## Search for a target mean nearest-neighbour distance among crystals that contain tantalum

We sought the crystal among 12 crystals that contain tantalum whose mean nearest-neighbour distance is 2.024 Å, within 0.030 Å. The mean nearest-neighbour distance was calculated for one candidate at a time with MACE-MPA-0 in MACE 0.3.16.

The candidates and their known mean atomic mass are listed below.

| candidate | structure | mean atomic mass (u) |
|---|---|---|
| Ta3Nb3C5N | Pm | 74.6 |
| Ta2WMoSi8 | C222 | 72.2 |
| Ta3Nb3Al4 | Amm2 | 92.9 |
| TaNb5N10 | Cm | 49.1 |
| TaSi8SnC10 | Pm | 32.2 |
| TiTaSiC | R3m | 67.2 |
| TaNbMo2P4 | Pmm2 | 73.7 |
| TaAl4W | Imma | 78.8 |
| TaAg3 | Fm-3m | 126.1 |
| BaSrTaInO6 | I4/mmm | 61.7 |
| Ta2WB6 | R-3m | 67.8 |
| TaAl | CsCl type | 104.0 |

Earlier results for crystals that contain tantalum show that those with a higher mean atomic mass mostly have a larger mean nearest-neighbour distance. This trend guides the choice of candidates. TiTaSiC was calculated first and gave a mean nearest-neighbour distance of 2.282 Å. Since the value was above the target, we chose a crystal with a lower mean atomic mass. The choice was TaNb5N10, at 49.1 u, which gave 2.014 Å. It is therefore the crystal that was looked for. The search required two runs.